The question is at which pressure the volume per atom of Ti2MoN3 (Immm) reaches 9.377 Å³, within 0.020 Å³. I approached it with PET-OMat-S calculations in UPET 0.3.1. Calculations can only be run at the following settings: 0, 3, 6 and 12 GPa.

At 0 GPa, the calculation gives 9.761 Å³. Because pressure lowers the volume per atom, and the current value is too high, the appropriate next step is 3 GPa. The run there gives 9.657 Å³. Drawing a straight line through the two most recent points puts the target near 11.1 GPa, so the next run is at 12 GPa, the closest setting available, and it yields 9.382 Å³. This agrees with 9.377 Å³ within the tolerance, so no further runs are needed.